The task: find the shear strain between [0001] and [1-100] at which ZnTe (P6_422) has a maximum zone-centre phonon frequency without LO shift of 190.81 cm⁻¹, within 0.80 cm⁻¹. We use r2SCAN in the unnamed plane-wave code for each run. Only a fixed set of settings can be run: 0, +2.25, +4.5 and +6.75 %.

The first try is at +2.25 %, and it gives 193.89 cm⁻¹. Too high. We do not yet know which way the setting should move. A second run at 0 % gives 190.41 cm⁻¹. Target met: 0 % gives 190.41 cm⁻¹. In total we made two runs. For exactly 190.81 cm⁻¹, we would need about +0.26 %, by interpolation between the runs.